At which biaxial strain in the (010) plane does the density of TaW5Mo2 (Pm) reach 17.37 g/cm³, within 0.04 g/cm³? Calculations with PBEsol in the unnamed plane-wave code answer this. The possible settings are -2, -1, 0, +1 and +2 %, and no others.

Starting at 0 %, we obtain 16.98 g/cm³. With the value too low and given that stretching a crystal usually lowers its density, the search continues at −2 %: 17.36 g/cm³. This lies close enough to the target of 17.37 g/cm³, and the search is complete after two runs.